## Target mean nearest-neighbour distance among crystals of space group C2/c

The aim is to find, among 15 crystals of space group C2/c, one with a mean nearest-neighbour distance of 2.948 Å (tolerance 0.040 Å). Candidates are calculated one by one using r2SCAN in the unnamed plane-wave code.

Known values of mean atomic mass for all candidates:

| candidate | mean atomic mass (u) |
|---|---|
| Ge2SnO6 | 40.0 |
| LuTaO4 | 70.0 |
| YScSi2O7 | 27.5 |
| SiSn | 73.4 |
| AgBiO2 | 87.2 |
| Sc2InN3 | 41.1 |
| TiSiGe | 49.5 |
| V2O5 | 26.0 |
| ScGaInN3 | 45.3 |
| CO2 | 14.7 |
| Sr2InPd2 | 100.6 |
| Sc2GeO5 | 30.3 |
| Nb2S5 | 49.4 |
| ZrHfTiN3 | 59.9 |
| KSbS2 | 56.2 |

Earlier work on crystals of space group C2/c suggests that their mean atomic masses and mean nearest-neighbour distances mostly rise together, a higher mean atomic mass going with a larger mean nearest-neighbour distance. That guided the selection here. The first candidate is Sc2GeO5, with a mean nearest-neighbour distance of 1.866 Å. With the result too low, the next choice is AgBiO2, which has a higher mean atomic mass (87.2 u). The calculation gives 2.209 Å. Too low. Moving to a higher mean atomic mass, the search takes Sr2InPd2, at 100.6 u, which returns 2.939 Å. That matches 2.948 Å closely enough, so the search stops after three runs.